Target band gap among crystals of space group I-42m that contain sulfur

A crystal with a band gap of 2.06 eV, within 0.09 eV, is sought among 9 crystals of space group I-42m that contain sulfur. One candidate at a time is calculated with HSE06 in VASP.

For each candidate, the formation energy has been calculated before. These values are summarised in the table that follows.

```
candidate,formation energy (eV/atom)
Mg2AlAgS4,-1.228
GaCd2AgS4,-0.686
Zn2InCuS4,-0.782
KMg2GaS4,-1.266
CdAu2SnS4,-0.254
GaAg2BiS4,-0.375
GaCd2CuS4,-0.710
GaCd2AuS4,-0.593
AlCd2AgS4,-0.822
```

For crystals of space group I-42m that contain sulfur, earlier results link the formation energy to the band gap. Those with a higher formation energy mostly have a smaller band gap. The search makes use of this trend.

Starting with Mg2AlAgS4, the result is 3.55 eV. The value lies above the target. The next choice is AlCd2AgS4, with a higher formation energy of −0.822 eV/atom. It gives 2.50 eV. A linear estimate gives a formation energy of about −0.652 eV/atom. Among the remaining candidates, GaCd2AgS4 comes closest at −0.686 eV/atom. It gives 2.12 eV. This value is within the tolerance. The search ends with this crystal, after three runs.